Calculations with PBE+D3(BJ) in GPAW are run on 10 point defects in crystals that contain sulfur, one after the other, until one has a change in volume per atom of -5.3 % within 0.2 %.

Earlier calculations give the distance to the site's neighbours for each candidate. These values are listed below.

| candidate | crystal structure | defect | mean distance to neighbours (Å) |
|---|---|---|---|
| ZrMoS4 | P-6m2 | 25% As | 2.873 |
| WMoTe2S2 | P3m1 | Se-doped, cell of 24 atoms | 2.543 |
| WMoSe2S2 | P3m1 | In-doped, cell of 24 atoms | 2.614 |
| Mo2TeS3 | P3m1 | As-doped, cell of 24 atoms | 2.580 |
| In2SeS | P-6m2 | 25% Zn | 2.410 |
| WMo3TeS7 | P3m1 | Sb-doped, cell of 36 atoms | 2.815 |
| VWMo2S8 | Pmm2 | 12.5% As | 2.598 |
| Mo2TeSe2S | P3m1 | Bi-doped, +1.6% biaxial strain in the (0001) plane, cell of 24 atoms | 2.874 |
| ZrMoTeS3 | P3m1 | Ta-doped, cell of 24 atoms | 2.444 |
| TiMoS4 | P-6m2 | I-doped, cell of 24 atoms | 2.746 |

Earlier results for point defects in crystals that contain sulfur show that those with a larger distance to the site's neighbours mostly have a larger change in volume per atom. This guides the choice.

Ta-doped ZrMoTeS3 is calculated first. The change in volume per atom is -1.4 %. The value is above the target, so we pick a smaller distance to the site's neighbours. In2SeS with 25% Zn has 2.410 Å and gives -5.3 %. This is the crystal sought. The search ends after two runs.